## Search among crystals that contain lead for a given density

For 10 crystals that contain lead, the aim is to find one with a density of 6.213 g/cm³ (tolerance 0.200 g/cm³). The density was obtained one candidate at a time, using PET-OMat-S in UPET. The following table lists the mean atomic mass of the candidates, which is known beforehand.

```
candidate,mean atomic mass (u)
CdPb3Te4 (Imma),156
Mg2Pb3Se2S3 (R3m),92
Ba2Mg4Pb3Sb (P-4m2),112
Pb5SeS4 (P-1),124
ZnPb3 (Fm-3m),172
SnPb4Te4Se (Imm2),154
PdPb (NiAs type),157
Li2MgPb (Heusler),61
BaPbO3 (P6_3/mmc),79
HgPbS2 (I4/mcm),118
```

Among crystals that contain lead, mean atomic mass and density mostly rise together according to earlier results. This trend was used to pick the next candidate.

1. CdPb3Te4 was calculated first and gives 7.617 g/cm³.
2. This is too high, so a crystal with a lower mean atomic mass is taken next: Pb5SeS4, with a mean atomic mass of 124 u. It gives 7.467 g/cm³.
3. To bring the result down, Mg2Pb3Se2S3 was tried, having a lower mean atomic mass of 92 u. It gives 6.307 g/cm³.

With the target of 6.213 g/cm³ matched within tolerance, the search ends at this crystal after three runs.